The question is which of 13 crystals that contain zirconium has a bulk modulus of 48 GPa, within 8 GPa. The bulk modulus is calculated with MACE-MPA-0+D3(BJ) in MACE, one candidate at a time.

Earlier calculations already give the mean nearest-neighbour distance of every candidate. They are listed below.

```
candidate    structure  mean nearest-neighbour distance (Å)
BaCaZr2O6        Fm-3m                                2.267
ZrHf2TiS8         P2/m                                2.495
ZrZnO3            C2/m                                2.006
Sr2ZrPbO6       P4/mmm                                2.264
ZrSn2Se3S3          Cm                                2.606
Y2ZrHgO6        P2_1/c                                2.119
ZrSeS             P3m1                                2.601
ZrGeO4          Pmn2_1                                1.956
Zr5HfSi2O16      I-4m2                                1.912
ZrTiCl8            P-1                                2.328
ZrSnS4            Imma                                2.569
Zr2HfSiO8          I-4                                1.889
ZrSi3O8           P2/m                                1.815
```

Earlier results for crystals that contain zirconium point to a rule that holds for most of them: a larger mean nearest-neighbour distance goes with a lower bulk modulus. The candidates were picked on that basis.

1. The first candidate is ZrZnO3, with a bulk modulus of 129 GPa.
2. The value is too high, so a larger mean nearest-neighbour distance is needed. BaCaZr2O6, at 2.267 Å, gives 162 GPa.
3. Contrary to expectation from mean nearest-neighbour distance, the result for BaCaZr2O6 lies further from the target. The search continues with another candidate. Since the value is too high, the next choice is ZrSn2Se3S3, whose mean nearest-neighbour distance is larger at 2.606 Å. The result is 30 GPa.
4. A straight line through the last two results puts the target at a mean nearest-neighbour distance of about 2.560 Å. Of those left, ZrSnS4 comes nearest (2.569 Å), and it gives 51 GPa.

This crystal is the one being sought, so the search ends after four runs.